We looked for a crystal with an effective electron mass of 0.503 mₑ, give or take 0.040 mₑ, among 13 crystals of space group P3m1. Candidates were calculated one by one with PBE in VASP 6.6.1. From earlier calculations, the candidates have the following values of band gap:

```
candidate     band gap (eV)
Sc5Al3N8              2.949
LaLuSO2               2.607
ZnCd3Te4              0.584
Pb3SeS2               0.984
LiCuCl2               1.436
Al2GaIn3N6            0.354
K3BiSbCl9             2.684
Ti3CO8                2.672
LaYS3                 2.146
BaAlSiH               0.720
ScAl3N4               3.015
MgZn2SnO4             0.338
Mg2Zn3CdSe5S          1.099
```

In earlier results for crystals of space group P3m1, the ones with a larger band gap have mostly had a larger effective electron mass too. We use this to pick the next candidate.

The search begins with K3BiSbCl9, at 0.941 mₑ. Too high. We move to a smaller band gap and try LiCuCl2 (1.436 eV), which gives 0.351 mₑ. That is too low, so next comes a crystal with a larger band gap: LaLuSO2, at 2.607 eV. It gives 0.531 mₑ. That fits, so the search stops with this crystal.